We set out to find which biaxial strain in the (100) plane gives Hg4PbS5 (Imm2) a density of 6.90 g/cm³, within 0.01 g/cm³, by calculating with PET-OMat-S in UPET. The calculations can only be run at a fixed set of settings, however: -2, -1, 0, +1 and +2 %.

A first calculation at 0 % comes out at 6.78 g/cm³.

So far the value is too low. Since stretching a crystal usually lowers its density, the next setting to try is -2 %, which gives 6.90 g/cm³.

The result is within the tolerance, so the search finishes after two runs.